To find which of 13 films with (010) faces that contain oxygen has a surface energy of 0.857 J/m², within 0.020 J/m², we run PET-MAD-S 1.6 calculations in UPET on one candidate at a time. Each candidate's mean nearest-neighbour distance is known from earlier calculations and is shown below.

| candidate | crystal structure | film | mean nearest-neighbour distance (Å) |
|---|---|---|---|
| Ta2O5(010) | Pmmn | 19.7 Å | 1.912 |
| ZrHfO4(010) | Pmmn | 7.2 Å | 2.019 |
| Ba2LaNbO6(010) | C2/m | 6.1 Å | 2.128 |
| MgZn3O4(010) | Cm | 6.5 Å | 1.899 |
| La2S2O(010) | Pnma | 6.1 Å | 2.497 |
| IrMoO5(010) | Amm2 | 9.9 Å | 1.864 |
| V2O5(010) | Pmmn | 11.6 Å | 1.686 |
| RhWS2O2(010) | Cmmm | 12.0 Å | 2.116 |
| Nb2O5(010) | Pmmn | 6.4 Å | 1.865 |
| SrW2O6(010) | C2/m | 8.8 Å | 1.913 |
| LuTaO4(010) | Pc | 5.0 Å | 1.946 |
| TaVO5(010) | P2_1/m | 5.6 Å | 1.760 |
| ZrO2(010) | P2_1/c | 10.4 Å | 2.037 |

For films with (010) faces that contain oxygen, earlier results suggest that the surface energy is mostly higher when the mean nearest-neighbour distance is larger. We let this guide the search. First comes MgZn3O4(010): 1.246 J/m². Too high. We pick a crystal with a smaller mean nearest-neighbour distance, TaVO5(010) (1.760 Å), and get 0.568 J/m². The last two results give a linear estimate of about 1.819 Å for the mean nearest-neighbour distance. Of the remaining crystals, IrMoO5(010), at 1.864 Å, is nearest, and it gives 0.859 J/m². This crystal meets the target within the tolerance, and the search ends after three runs.